We ask at which strain along [0001] under uniaxial stress the Fermi velocity of Y2C (R-3m) reaches 2.19 ×10⁵ m/s, within 0.02 ×10⁵ m/s, and answer this with PBEsol calculations in GPAW. Calculations are available only at the following settings: -3, -1.5, 0, +1.5 and +3 %.

A first calculation at 0 % gives a value of 2.27 ×10⁵ m/s. As the result is too high and the direction of change is not yet known, a second calculation at +3 % follows, giving 2.43 ×10⁵ m/s. Fitting a straight line to the last two results gives an estimate of about -1.5 %. The nearest available choice is -1.5 %, where the calculation returns 2.20 ×10⁵ m/s. This meets the target of 2.19 ×10⁵ m/s within the tolerance, which concludes the search after three runs.

All runs mentioned in this section appear in the table below, listed chronologically.

```
strain (%)  mean Fermi velocity (×10⁵ m/s)
0                                     2.27
3                                     2.43
-1.5                                  2.20
```